## Tuning the density of La2TeS2 (I4/mmm) by pressure

For La2TeS2 (I4/mmm), the pressure is sought that gives a density of 5.86 g/cm³ to within 0.03 g/cm³. Each setting is evaluated with PBEsol in VASP. Calculations are available only at 0, 2, 4 and 6 GPa, so the question can be answered only for these settings.

The search begins at 0 GPa, where the result is 5.38 g/cm³. As the result is too low and pressure raises the density, the search moves to 2 GPa. That run gives 5.63 g/cm³. According to a linear estimate from the last two runs, the target lies at about 3.8 GPa. A run at the nearest available setting, 4 GPa, gives 5.85 g/cm³. That value is acceptable, and the search is complete.